Crystals of space group Imm2 that contain phosphorus with a given maximum zone-centre phonon frequency without LO shift

Which of 16 crystals of space group Imm2 that contain phosphorus has a maximum zone-centre phonon frequency without LO shift of 325.64 cm⁻¹, within 20.00 cm⁻¹? The maximum zone-centre phonon frequency without LO shift is calculated for one candidate at a time with GFN1-xTB in tblite 0.8.0. For each candidate, the volume per atom from earlier calculations is as follows.

```
candidate   volume per atom (Å³)
Al5B2P7                    18.59
AlGa2As2P                  22.73
Al5As3P2                   21.48
In5SbP4                    27.82
Al2In3P5                   24.25
Al2GaAsP2                  21.85
Al2Ga2InP5                 22.60
GaIn4AsP4                  25.76
B5SbP4                     12.75
In7As3P3N                  25.42
AlB4AsP4                   13.80
Ga5AsP4                    22.76
Al5As4P                    21.58
Al3As2P                    21.50
B7As2P3N2                  10.55
Ga3In2AsP4                 23.77
```

The choice is guided by earlier results for crystals of space group Imm2 that contain phosphorus, in which the maximum zone-centre phonon frequency without LO shift is mostly lower where the volume per atom is larger.

The first candidate, B7As2P3N2, gives a maximum zone-centre phonon frequency without LO shift of 880.16 cm⁻¹.

Too high, so the search turns to a larger volume per atom, choosing In7As3P3N (25.42 Å³), which gives 374.13 cm⁻¹.

A straight line through the last two results puts the target at a volume per atom of about 26.84 Å³. Of those left, In5SbP4 comes nearest (27.82 Å³) and gives 344.13 cm⁻¹.

The search ends here, as this crystal fulfils the requirement.